Among 14 crystals that contain carbon, we look for an elastic constant C11 of 492.4 GPa within 10.0 GPa, running MACE-MPA-0 calculations in MACE for one candidate at a time. The candidates and their formation energies, known from earlier calculations, appear in the table.

| candidate | structure | formation energy (eV/atom) |
|---|---|---|
| Hf3CN2 | P-3m1 | -1.591 |
| V4ZnPbC2 | P-6m2 | -0.265 |
| NbSi6C7 | R3m | -0.185 |
| Ta4CN3 | P-3m1 | -0.905 |
| TaNb2CN2 | P-3m1 | -0.853 |
| V4GeSnC4 | P3m1 | 0.142 |
| Si20SnC3 | P3m1 | 0.215 |
| MoSiC2 | P-4m2 | 0.228 |
| Ta3Nb3P4C2 | P-3m1 | -0.529 |
| Mn6InAuC2 | P4/mmm | -0.054 |
| ZrFe2C | Heusler | 0.841 |
| Li6SeC | P-6m2 | -0.261 |
| Si5SnC6 | P3m1 | -0.031 |
| Si7GeC8 | R3m | -0.184 |

Among crystals that contain carbon, a higher formation energy mostly goes with a lower elastic constant C11, according to earlier results. The search uses this to pick candidates.

We start with V4GeSnC4, which gives 200.2 GPa.

To bring the value up, we take Ta4CN3, a crystal with a lower formation energy of -0.905 eV/atom. The result is 448.4 GPa.

Too low. We therefore turn to Hf3CN2, whose formation energy is lower at -1.591 eV/atom, and obtain 496.6 GPa.

The result identifies this crystal as the one sought, which completes the search.